The question here is at which pressure the change in volume per atom of GaIn5Sb6 (P3m1) reaches -7.067 %, within 0.400 %, and calculations with PBEsol in GPAW 26.7.0 are used to answer it. It should be kept in mind that the available settings are restricted to 2, 4, 6 and 8 GPa, and no calculation can be performed between or beyond them.

Starting at 6 GPa, one obtains -9.939 %. Being too low, this calls for a change of setting, but its direction cannot be told from one run. A second run at 2 GPa gives -3.987 %. A straight line through the last two runs reaches the target at about 4.1 GPa. The nearest available setting is 4 GPa, which gives -7.221 %. This lies within the tolerance, and the search ends here.